Finding the strain along [100] under uniaxial stress that gives CaPbBi2 (P4/mmm) the wanted volume per atom

Target for CaPbBi2 (P4/mmm): a volume per atom of 30.738 Å³, within 0.007 Å³. I change the strain along [100] under uniaxial stress and calculate each setting with r2SCAN in VASP. I can only run the calculations at -0.5, 0, +0.5 and +1 %.

First setting tried: 0 %. Result: 30.693 Å³. Result is too low. From physics, stretching a crystal usually gives it more volume. Next I ran +1 %, and it gave 30.755 Å³. Drawing a straight line through the last two points puts the target near +0.73 %. At +0.5 %, the nearest available, the result is 30.722 Å³. I found no setting that works. Between the adjacent settings +0.5 % and +1 % the result passes through 30.738 Å³, but neither run is within tolerance. The nearer one is +0.5 % at 30.722 Å³. Drawing a straight line between the two results, I would expect the target at roughly +0.74 %.